Goal: find, among 12 crystals of two elements, one with a maximum lasting d-shell moment of 0.246 μB (±0.020 μB). Each candidate is calculated in turn with PBEsol+DMFT in w2dynamics 1.1.5 on the bands of Quantum ESPRESSO 7.5. The structures were relaxed with r2SCAN+D3(BJ) beforehand. The DMFT results are for the paramagnetic state at 600 K. Each candidate's maximum instantaneous d-shell moment, from earlier calculations:

| candidate | max. instantaneous moment of a d shell (μB) |
|---|---|
| NbS2 (R3m) | 1.7 |
| NiO2 (P6_3mc) | 1.2 |
| V2Se (P4/nmm) | 1.9 |
| PdO2 (CdI2 type) | 1.1 |
| MoTe2 (P2_1/m) | 1.8 |
| MoSe2 (R3m) | 1.8 |
| TiSe2 (Pa-3) | 1.5 |
| TiSe2 (R-3m) | 1.5 |
| NiSe2 (P6_3mc) | 1.0 |
| VSe2 (CdI2 type) | 1.9 |
| VSe2 (P6_3/mmc) | 1.9 |
| TiTe2 (CdI2 type) | 1.5 |

For crystals of two elements, previous calculations show maximum instantaneous d-shell moment and maximum lasting d-shell moment mostly rising together: a larger maximum instantaneous d-shell moment, a larger maximum lasting d-shell moment. The choice follows from that.

Starting with VSe2 (CdI2 type): 0.627 μB.

Above the target. A smaller maximum instantaneous d-shell moment is tried with NiO2 (1.2 μB), which gives 0.000 μB.

Fell short. Next, TiSe2 (Pa-3), whose maximum instantaneous d-shell moment is larger at 1.5 μB, gives 0.199 μB.

By a linear estimate the target needs a maximum instantaneous d-shell moment of about 1.6 μB. I ran NbS2 (1.7 μB), the nearest remaining, and got 0.245 μB.

That is the one, so no further candidates need to be checked.